**Dependence of the strain normal to the plane of Nb3CN2 (P-3m1) on biaxial strain in the (0001) plane**

For Nb3CN2 (P-3m1), the biaxial strain in the (0001) plane yielding a strain normal to the plane of 2.59 % to within 0.30 % is sought. PBEsol calculations with VASP are used for this purpose. Runs could be performed at -2.4, -1.2, +1.2 and +2.4 % only.

At +2.4 %, a value of −2.49 % is obtained. The value obtained so far was too low. Since a crystal that is stretched in a plane usually gets thinner across it, the search was moved to +1.2 %, where −1.29 % was obtained. A linear estimate from the last two runs places the target near −2.7 %, so the closest available setting, −2.4 %, is used next and yields 2.62 %. With 2.62 % at −2.4 %, the target is reached. In total, three runs were required.